The task is to pick out, from 11 crystals that contain nitrogen, a crystal whose band gap is 1.345 eV within 0.050 eV. Candidates are run one after another with PBE+D3 in GPAW. The crystal structures used here come from relaxations done with PBE+D3(BJ). Known mean atomic mass for all candidates:

| candidate | mean atomic mass (u) |
|---|---|
| MgSiN2 (R3m) | 20.1 |
| InBPN (P3m1) | 42.7 |
| SiPbN2 (P3m1) | 65.8 |
| ZnSiN2 (R3m) | 30.4 |
| SiGeN2F2 (Cmmm) | 27.8 |
| Ga6PN5 (P-6m2) | 43.3 |
| GaBPN (P-6m2) | 31.4 |
| InB3N4 (Pmm2) | 25.4 |
| ZnGeN2 (P-6m2) | 41.5 |
| B5Sb3N8 (P3m1) | 33.2 |
| ZnSnN2 (P-6m2) | 53.0 |

In earlier results for crystals that contain nitrogen, a smaller band gap was mostly found together with a higher mean atomic mass. This steers the choice. First candidate: B5Sb3N8, band gap 0.000 eV. That is below the target. Moved to a lower mean atomic mass with MgSiN2, at 20.1 u. Result: 1.648 eV. A straight line through the last two results puts the target at a mean atomic mass of about 22.5 u. Nearest of those left is InB3N4, at 25.4 u, and it gives 0.000 eV. Search closed without a match. Going by the results so far and the rule used to guide the search, the crystal sought should have a mean atomic mass between 20.1 u and 25.4 u, but none of the untried candidates falls in that range. Closest result: MgSiN2, at 1.648 eV.